Finding the biaxial strain in the (100) plane that gives Sn2SeS3 (Pm) the wanted band gap

To find the biaxial strain in the (100) plane that brings the band gap of Sn2SeS3 (Pm) to 0.897 eV, within a tolerance of 0.010 eV, a sequence of PBE+D3(BJ) calculations was run with GPAW 26.7.0. Calculations are available only at 0, +1, +2 and +3 %, so the answer has to be drawn from these settings.

At 0 %, the initial calculation yields 0.959 eV.

A value that is too high at the very end of the range leaves only the settings on one side to be tried, and the search accordingly moved to +1 %, where the result was 0.904 eV. This lies within the tolerance, and the search ended there.